# The shear modulus across crystals that contain bromine: finding a match to a target

The task is to find, among 8 crystals that contain bromine, a crystal whose shear modulus is 14.99 GPa to within 0.40 GPa. Candidates are computed one by one with r2SCAN+D3(BJ) in VASP 6.6.1.

For reference, the table below lists the mean nearest-neighbour distance of every candidate, taken from earlier calculations.

```
candidate          mean nearest-neighbour distance (Å)
PBr3 (P6_3)                                     2.2372
SnBr4 (P-43m)                                   2.4560
HgBr (I4/mmm)                                   2.5886
La2GeBr2 (R-3m)                                 3.0743
AuBr (P4_2/ncm)                                 2.4731
LiBr (wurtzite)                                 2.5079
CuBr (wurtzite)                                 2.4246
MgBr2 (CdI2 type)                               2.6633
```

In earlier results for crystals that contain bromine, candidates with a larger mean nearest-neighbour distance have mostly had a higher shear modulus, which points the search in a useful direction.

1. For the first candidate, PBr3, the calculation gives 3.92 GPa.
2. The value is below the target, so we turn to a crystal with a larger mean nearest-neighbour distance. For MgBr2, at 2.6633 Å, the result is 13.03 GPa.
3. That is too low, so next we take a crystal with a larger mean nearest-neighbour distance: La2GeBr2, whose mean nearest-neighbour distance is 3.0743 Å. It gives 14.92 GPa.

This result is within the tolerance of the target value, so the search stops, having needed three runs.